## Screening crystals that contain ruthenium for a chosen degree of spin polarisation near the Fermi level

Of 8 crystals that contain ruthenium, one was sought with a degree of spin polarisation near the Fermi level of 28.8 %, within 3.0 %. The degree of spin polarisation near the Fermi level was calculated candidate by candidate, using revTPSS in VASP. The calculations started from structures already relaxed with r2SCAN.

Before the runs, the mean atomic mass of all candidates was available, as follows.

```
candidate    structure  mean atomic mass (u)
AlRuBi2O6          R-3                 64.20
Sc2FeRuO6           R3                 34.28
CoRu3             Pmm2                 90.54
FeRuSb2O6           R3                 49.64
CoRu         CsCl type                 80.00
Co3Pd2RuSi3       Amm2                 63.88
CuRu2Sn        Heusler                 96.10
FeRuBi2O6           R3                 67.09
```

Among crystals that contain ruthenium, a higher mean atomic mass had mostly gone with a lower degree of spin polarisation near the Fermi level in earlier results. The search was steered by this. The search began with Sc2FeRuO6. Result: 73.9 %. To bring the value down toward the target, a higher mean atomic mass was tried: Co3Pd2RuSi3, at 63.88 u, which gave 28.3 %. That matched the target of 28.8 % within the tolerance, and the search among crystals stopped here.